For ZrHf4C2N3 (Imm2), the biaxial strain in the (001) plane is varied until the strain normal to the plane comes within 0.200 % of 1.914 %, with each setting calculated in UPET at the PET-OMat-S level. Only the settings -3, -1.5, +1.5 and +3 % are available for runs.

The search is started at +3 %, where −1.707 % is found. The value obtained so far is too low. Since a crystal that is stretched in a plane usually gets thinner across it, the next run is made with −1.5 %, which gives 0.968 %.

From a linear estimate based on the last two results, the target is expected near −3.1 %. The closest setting that can be used is −3 %, where 1.961 % is obtained. The search therefore ends, the target of 1.914 % having been reached within the tolerance after three runs.

For reference, all runs are tabulated below in order of execution.

```
strain (%)  normal strain (%)
3                      −1.707
−1.5                    0.968
−3                      1.961
```